# Adjusting strain along [0001] under uniaxial stress to reach a chosen minimum direct gap in BN (P6_3/mmc)

Here the strain along [0001] under uniaxial stress is varied until the calculated minimum direct gap of BN (P6_3/mmc) lies within 0.005 eV of 3.329 eV. All runs use non-SCC DFTB+LJ in DFTB+ 25.1. Before these calculations, the crystal structures had been relaxed with a different method, rev-vdW-DF2. No runs can be made between the listed settings, which are -2.4, -1.6, -0.8 and 0 %.

The first run, at 0 %, gives 3.401 eV.

With the starting setting at the edge of what is available and its result above the target, the search can only proceed in one direction. It moves to −1.6 %, where the calculation returns 3.331 eV.

Since the result falls inside the tolerance, the search is complete after two runs.